Goal: find the biaxial strain in the (100) plane that gives CsPbIBr2 (P4/mmm) a density of 4.665 g/cm³, to within 0.010 g/cm³. Each run is a PBEsol calculation in GPAW 26.7.0. The search is limited to -0.8, 0, +0.8 and +1.6 %. Runs at other settings are not possible.

At 0 %, the first run gives 4.797 g/cm³. The current value is too high, and stretching a crystal usually lowers its density. We therefore try +0.8 % and get 4.730 g/cm³. A straight line through the last two points gives about +1.58 %. The nearest available setting is +1.6 %. It yields 4.665 g/cm³. That is close enough to 4.665 g/cm³. The search stops after three runs.